Screening of films that contain zirconium for a target density of states near the Fermi level

Among 8 films that contain zirconium, one with a density of states near the Fermi level of 0.712 states/eV per atom, within 0.020 states/eV per atom, was sought. The density of states near the Fermi level was calculated for one candidate at a time with VASP at the PBEsol level.

Values of mean nearest-neighbour distance from earlier calculations are collected below for all candidates.

```
candidate        crystal structure                    film  mean nearest-neighbour distance (Å)
ScZrGa2(110)                  Pmmm                   4.8 Å                               2.8549
Zr3PbSb2(001)                    –  8 Å, Pb at the surface                               2.9061
Zr2PtSi(001)                     –  8 Å, Si at the surface                               2.6880
ZrGaCo2(110)               Heusler                   6.3 Å                               2.4917
Zr2Hf3TiN6(100)               C2/m                   9.5 Å                               2.1414
ZrNiP2(100)                 P4/nmm                   7.2 Å                               2.3682
Zr2TaC3(001)                I4/mmm                   6.9 Å                               2.2159
Zr2GaBi(010)                  Amm2                   3.9 Å                               2.7756
```

The selection is guided by earlier results for films that contain zirconium, in which a larger mean nearest-neighbour distance mostly went with a higher density of states near the Fermi level.

The search was started with ScZrGa2(110). Its density of states near the Fermi level was found to be 1.005 states/eV per atom.

The value exceeds the target. Accordingly, ZrGaCo2(110), whose mean nearest-neighbour distance is smaller at 2.4917 Å, was calculated next and yielded 0.705 states/eV per atom.

This crystal meets the tolerance and is recorded as the result of the search, which required two runs.